The question for this entry: at which share of Pb replaced by In does the lattice parameter a of NaPb3 (Cu3Au type) reach 4.7371 Å, within 0.0020 Å? We answer it with LDA calculations in CP2K. The setup allows runs at 0, 4.17, 8.33 and 16.67 % and at nothing in between.

Our first setting is 0 %. It gives 4.7518 Å. Because the first run already used an extreme setting and its value was too high, the search can only move in one direction. We tried 8.33 % next, which gives 4.7363 Å. This is close enough to the target of 4.7371 Å, and the search stops after two runs.